**Tuning the minimum optical phonon frequency of BaCu2S2 (I4/mmm) by biaxial strain in the (001) plane**

We search for the biaxial strain in the (001) plane that brings the minimum optical phonon frequency of BaCu2S2 (I4/mmm) to 64.3 cm⁻¹, with a tolerance of 0.8 cm⁻¹. Each run uses PBEsol in Quantum ESPRESSO. The choice of settings is limited to -3, -1.5, 0, +1.5 and +3 %.

A first run at 0 % returns 77.1 cm⁻¹. The result exceeds the target. A second run at +3 % is needed to see the trend, and it yields 64.6 cm⁻¹. This falls within the tolerance. The search is complete after two runs.